Calculations with MACE-MPA-0 in MACE 0.3.16 are made for one candidate at a time, to find which of 12 crystals of space group R3m has a Young's modulus of 68.75 GPa within 2.00 GPa. The candidates are listed below together with their volume per atom, taken from earlier calculations.

```
candidate     volume per atom (Å³)
Hg5Se2S3                      28.7
Al2GaIn2As5                   25.8
Al4Ga3As7                     23.5
LuYBiP                        25.9
AlIn3SbN3                     18.1
Mg3Cd2Te2Se3                  31.1
ScAlO3                        10.6
AlCu2Ag2                      15.2
ZnAlSbSe                      27.0
Al3B2As3P2                    18.8
CdHgTeS                       31.9
Ga8As4P3N                     21.0
```

The choice is guided by earlier results for crystals of space group R3m, in which those with a larger volume per atom mostly have a lower Young's modulus.

A Young's modulus of 84.98 GPa is obtained for the first candidate, AlCu2Ag2. The result exceeds the target, and a candidate with a larger volume per atom is therefore chosen, namely AlIn3SbN3 (18.1 Å³). It yields 89.61 GPa. For AlIn3SbN3, the value departs from the target against expectation. Evidently more than the volume per atom matters, and further candidates are calculated. Since the target has been exceeded, Ga8As4P3N is chosen for its larger volume per atom of 21.0 Å³, and it gives 94.36 GPa. The result for Ga8As4P3N moved away from the target, against the rule of thumb, so the volume per atom is not all that counts. The search is continued. As the value is too high, Al2GaIn2As5 is calculated next, its volume per atom being larger at 25.8 Å³. The result is 67.63 GPa. The crystal sought is thus found after four runs.